## Finding the share of Ga replaced by Al at which GaInAsP (I2_12_12_1) reaches a given band gap

The band gap of GaInAsP (I2_12_12_1) depends on the share of Ga replaced by Al. We seek the setting that gives 0.89 eV, within 0.04 eV, using calculations with PBEsol in Quantum ESPRESSO. Runs may be carried out at 0, 25, 50, 75 and 100 %, and at no other settings.

The first run, at 0 %, gives 0.36 eV.

The first run was placed at one end of the range of settings, and its result came out too low. Only settings on one side are left to try, so the search moves to 25 %, which gives 0.51 eV.

From a linear estimate based on the last two runs, the target should be reached at about 88 %. The run at 100 %, the nearest possible setting, gives 1.13 eV.

A linear estimate from the last two results places the target near 71 %. We therefore run at 75 %, the nearest setting available, and obtain 0.90 eV.

This lies within the tolerance of the target, and the search ends here after four runs.